This search looks for the pressure that brings the shortest interatomic distance of InPd (CsCl type) to 2.832 Å within 0.003 Å, using the unnamed code with PBE. Calculations are possible at -2, -1, 0, 0.3, 0.7, 1.5, 3, 5, 7.5 and 10 GPa, and at no other settings.

We start at 0 GPa and get 2.862 Å.

The result so far is too high. Since pressure usually brings the atoms closer together, the next run moves to 5 GPa, which gives 2.824 Å.

Going by a straight line through the two latest results, the target should be at roughly 3.95 GPa. So we take 3 GPa, the nearest available, and obtain 2.838 Å.

This search finishes without a setting inside the tolerance. The target of 2.832 Å sits between the results of the neighbouring settings 3 GPa and 5 GPa. The better of the two is 3 GPa, giving 2.838 Å, and a straight line between them meets the target at roughly 3.86 GPa.